### Finding the share of Ga replaced by Al that gives GaInN2 (P3m1) a target band gap

We want the band gap of GaInN2 (P3m1) to come to 0.93 eV, give or take 0.03 eV, and we look for the share of Ga replaced by Al that does this. Each run is a PBE+D3(BJ) calculation in ABINIT. Before these calculations, the structures had been relaxed with PBE, which is not the method used for the values here. We can only run the calculation at the following settings: 0, 33.3, 66.7 and 100 %.

We start at 33.3 % and obtain 0.53 eV.

That is too low, and from a single run we cannot tell which way to go. A second run at 0 % gives 0.26 eV.

That moved us away from the target. The next run is at 66.7 %, on the other side, and gives 0.75 eV.

A linear estimate from the last two runs puts the target near 91 %. We run at 100 %, the closest available setting, and get 0.93 eV.

That is within the tolerance, and the search ends here.